Search across crystals that contain aluminium for a given density

This workflow searches 11 crystals that contain aluminium for a density of 5.81 g/cm³, accepting results within 0.10 g/cm³. Each candidate is calculated in turn with PET-OMAD-S in UPET.

The candidates, with their known values of mean atomic mass, are as follows.

```
candidate,mean atomic mass (u)
Y6AlPbC2 (P4/mmm),79.16
AlGa2InAs3N (Cm),65.00
GaAl3As4 (Pm-3m),56.29
AlAg2Ru2As (P4mm),86.63
AlIn3 (Cu3Au type),92.86
Al4RuOs (Cmmm),66.54
AlCoO3 (R-3),26.78
AlP (R-3m),28.98
AlGa2SbAs2 (Pmn2_1),73.01
ZnAl (Cmmm),46.18
Ti2TaNbAl8 (Cm),48.79
```

The choice of candidate is guided by earlier results for crystals that contain aluminium: in these, the mean atomic mass and density mostly rise together, so a higher mean atomic mass points to a higher density. For the first candidate, AlGa2SbAs2, the result is 4.93 g/cm³. The result lies below the target. We therefore move to a higher mean atomic mass and try AlAg2Ru2As (86.63 u), which gives 8.84 g/cm³. From the last two results, a linear estimate places the target at about 76.08 u in mean atomic mass. Among those left, Y6AlPbC2 is nearest, with 79.16 u, and returns 5.77 g/cm³. The value is close enough to 5.81 g/cm³, so this is the crystal required.